I search for the biaxial strain in the (0001) plane that gives Ba3Nb2ZnO9 (P-3m1) a minimum optical phonon frequency of 76.7 cm⁻¹, within 0.7 cm⁻¹. The runs use PET-OMat-S in UPET 0.3.1. Keep in mind that the setup allows -2.4, -1.2, 0 and +1.2 % and nothing else.

At 0 %, the first run comes out at 88.3 cm⁻¹.

That is too high, and one run does not tell me which way to go, so I make a second run at +1.2 %. It gives 76.4 cm⁻¹.

This lies within the tolerance, so I stop the search.